The task was to find which of 14 crystals of space group P-3m1 had a bulk modulus of 285.25 GPa, within 8.00 GPa. The bulk modulus was calculated with PBEsol in GPAW 26.7.0 for one candidate at a time. For each candidate, the mean nearest-neighbour distance was known from earlier calculations. The values were as follows.

| candidate | mean nearest-neighbour distance (Å) |
|---|---|
| KTlCl2 | 3.13 |
| Li2MgAg3 | 2.72 |
| KTlBr2 | 3.27 |
| CaMg2Bi2 | 2.99 |
| CrAgS2 | 2.48 |
| Mg2CdBi2 | 2.98 |
| ZrTaN2 | 2.23 |
| K2BaS2 | 3.07 |
| KTlI2 | 3.47 |
| NaCrS2 | 2.51 |
| CaAg2S2 | 2.64 |
| Ba3As2S8 | 2.38 |
| Mg3P2 | 2.58 |
| Ta2Mo | 2.75 |

Since earlier results for crystals of space group P-3m1 mostly paired a larger mean nearest-neighbour distance with a lower bulk modulus, this was used to decide which candidate to try. The first calculation was for CaMg2Bi2, and the result was 38.56 GPa. The value was too low. The next candidate therefore had a smaller mean nearest-neighbour distance: ZrTaN2, with 2.23 Å, which gave 289.69 GPa. This identified the crystal that had been sought, so no more candidates were checked.